Target maximum zone-centre phonon frequency without LO shift for GaAlAs2 (P-4m2): a search over biaxial strain in the (001) plane

At which biaxial strain in the (001) plane does the maximum zone-centre phonon frequency without LO shift of GaAlAs2 (P-4m2) reach 379.4 cm⁻¹, within 1.0 cm⁻¹? I answer this with PBEsol calculations in VASP. The settings I can compute are limited to -1.6, -0.8, 0, +0.8 and +1.6 %.

Run one, at 0 %: 384.8 cm⁻¹.

This is too high. A single run does not tell me the direction, so I add a run at +1.6 % and get 374.0 cm⁻¹.

The linear estimate from the last two runs is about +0.80 %. I run the closest setting, +0.8 %, and get 379.4 cm⁻¹.

This result lies within the tolerance of the target, and I stop after three runs.